The runs below search 11 crystals of space group R3m for one with a Debye temperature of 455.1 K, within 10.0 K. Candidates are taken in turn, and each is calculated with SevenNet-0 in SevenNet.

Values of the mean nearest-neighbour distance for all candidates, taken from earlier calculations, appear in the following table.

<table>
<tr><th>candidate</th><th>mean nearest-neighbour distance (Å)</th></tr>
<tr><td>GaBP2</td><td>2.0584</td></tr>
<tr><td>ZrHf2N2</td><td>2.2679</td></tr>
<tr><td>GeSn2N4</td><td>2.0361</td></tr>
<tr><td>FeAuSe2</td><td>2.3950</td></tr>
<tr><td>Co3NiCu</td><td>2.4834</td></tr>
<tr><td>In2AsP</td><td>2.6031</td></tr>
<tr><td>HfTaSiC</td><td>2.3502</td></tr>
<tr><td>Hf2Ti2TaN5</td><td>2.1842</td></tr>
<tr><td>Si3PbC4</td><td>1.8177</td></tr>
<tr><td>In4Sb2AsP</td><td>2.6910</td></tr>
<tr><td>Mg4Zn4Se3S5</td><td>2.4229</td></tr>
</table>

Since earlier results for crystals of space group R3m show that those with a larger mean nearest-neighbour distance mostly have a lower Debye temperature, the mean nearest-neighbour distance served as a guide in choosing the next candidate. The search begins with Mg4Zn4Se3S5, and the calculation gives 302.2 K. The value falls short, so GeSn2N4 is calculated next, as its mean nearest-neighbour distance of 2.0361 Å is smaller. This gives 470.9 K. A straight line through the last two results puts the target at a mean nearest-neighbour distance of about 2.0723 Å. Of the candidates left, GaBP2 comes closest, with 2.0584 Å, and gives 424.1 K. The search therefore closed without finding a suitable crystal. Both the rule that guided it and the values obtained so far suggest a mean nearest-neighbour distance between 2.0361 Å and 2.0584 Å, yet none of the candidates still untried lies within those bounds. The value for GeSn2N4, 470.9 K, was the closest one reached.